Among 10 crystals that contain tin, we look for a mean nearest-neighbour distance of 2.62 Å within 0.04 Å. Candidates are run one after another, with MACE-MPA-0 in MACE 0.3.16. The mean atomic mass of each candidate is already known:

\begin{tabular}{lr}
\hline
candidate & mean atomic mass (u) \\
\hline
Si4SnPbC4 (Imm2) & 49 \\
TiSn3O8 (P3m1) & 44 \\
ZnPt6Sn (P4/mmm) & 169 \\
SiGeSn2Se8 (Pmmm) & 81 \\
AuPdSn8 (C222) & 125 \\
HfZn2SnO6 (P2\_1/c) & 52 \\
TaSn (P6\_3mc) & 150 \\
GeSn3Se4 (I4/mmm) & 93 \\
Si2GeSnO8 (R3m) & 31 \\
Ge3Sn2Te4Se (R3m) & 104 \\
\hline
\end{tabular}

For crystals that contain tin, those with a higher mean atomic mass mostly have a larger mean nearest-neighbour distance. We use this to choose the next candidate.

The search begins with Ge3Sn2Te4Se. The result is 2.90 Å. Above target. SiGeSn2Se8 has a lower mean atomic mass, 81 u, and gives 2.59 Å. The result meets the target of 2.62 Å, so this is our crystal.